The aim is to determine the pressure for which CaZn2O3 (P3m1) attains a minimum direct gap of 1.193 eV, within a tolerance of 0.004 eV. The calculations are carried out in VASP with PBEsol. Calculations are available only at the following settings: 0, 3, 6 and 12 GPa.

Starting at 3 GPa, the value obtained is 1.221 eV.

The result lies above the target. To establish the direction of the trend, a second run is performed at 12 GPa, with the result 1.276 eV.

A straight line through the last two runs reaches the target at about -1.6 GPa. The nearest available setting is 0 GPa, which gives 1.196 eV.

With this result inside the tolerance, the search is complete after three runs.